A search over biaxial strain in the (010) plane for the wanted mean nearest-neighbour distance of Co4Ni2Ru (Cm)

The goal is a mean nearest-neighbour distance of 2.4917 Å for Co4Ni2Ru (Cm), within 0.0030 Å. We look for the biaxial strain in the (010) plane that gives it. The runs use PET-OMat-S in UPET 0.3.1. Nothing between the listed points is computed. The available settings are -1.6, -0.8, 0, +0.8 and +1.6 %.

We start at 0 %. The result is 2.4728 Å.

Right now we are too low. From physics, stretching a crystal usually moves its atoms apart. So the next run should use +1.6 %. That run gives 2.4926 Å.

That result falls inside the tolerance. The search ends here, with two runs in total.